Calculations with PBE in GPAW are used to identify, among 11 films with (110) faces, a crystal with an ionisation energy of 6.47 eV, within 0.10 eV. Candidates are taken one at a time. The structures used here had been relaxed previously with a separate method, PBEsol.

The band gap of each candidate, known from earlier calculations, is listed in the following table.

| candidate | crystal structure | film | band gap (eV) |
|---|---|---|---|
| BeSnP2(110) | I-42d | 5.7 Å | 0.21 |
| SiO2(110) | rutile | 5.9 Å | 4.11 |
| BC2N(110) | P222_1 | 10.2 Å | 0.33 |
| Ta2O5(110) | Cmmm | 11.1 Å | 2.43 |
| HgS(110) | zinc blende | 12.5 Å | 0.51 |
| BN(110) | – | 8 Å, B at the surface | 2.40 |
| Cs2HfCl6(110) | Fm-3m | 10.9 Å | 4.10 |
| Ga2BiSb(110) | – | 9 Å, Sb at the surface | 0.36 |
| SnO2(110) | I4_1/amd | 5.7 Å | 2.07 |
| MgO(110) | rock salt | 7.4 Å | 1.96 |
| SiSn(110) | zinc blende | 12.7 Å, H-capped | 0.96 |

Previous results for films with (110) faces show band gap and ionisation energy rising together in most cases, those with a larger band gap having a higher ionisation energy. This was used to direct the search. The first candidate is MgO(110), with a calculated ionisation energy of 4.60 eV. The result lies below the target, so SiO2(110), whose band gap is larger at 4.11 eV, is calculated next. It yields 7.98 eV. To lower the result, a candidate with a smaller band gap is selected: BN(110) (2.40 eV), giving 6.41 eV. This crystal is therefore the one sought.